**Which of the crystals that contain titanium comes closest to a target formation energy?**

We look for a crystal with a formation energy of -1.4400 eV/atom, give or take 0.1000 eV/atom, among 11 crystals that contain titanium. The calculations use SevenNet-0 in SevenNet 0.13.0 and are done for one candidate at a time.

We start from known values. The mean nearest-neighbour distance of each candidate has been calculated before, and the table shows the results.

```
candidate           mean nearest-neighbour distance (Å)
ZrHfTiPb3O9 (Cm)                                 2.0855
TiGaInAs3 (P3m1)                                 2.5044
ZrTi2NbN4 (P4/mmm)                               2.1684
Ti2O (CdI2 type)                                 2.1622
Hf3TiO8 (Amm2)                                   2.0041
Sr2TiPbO6 (P4/mmm)                               2.1657
TiZn (CsCl type)                                 2.7241
Ti3TaMn4 (Fmmm)                                  2.5905
KScTi2O6 (Pmm2)                                  1.9644
Zr2TiPb3O9 (P3m1)                                2.0924
Ti3Nb2N5 (R-3m)                                  2.1561
```

Earlier calculations on crystals that contain titanium show that the formation energy mostly increases with the mean nearest-neighbour distance. This rule, which we apply only to crystals that contain titanium, guides the choice.

Starting with Sr2TiPbO6, we find a formation energy of -2.3765 eV/atom.

The value falls short, which points to a crystal with a larger mean nearest-neighbour distance. For ZrTi2NbN4 (mean nearest-neighbour distance 2.1684 Å) the calculation yields -1.5304 eV/atom.

This is the crystal we were looking for, so the search ends after two runs.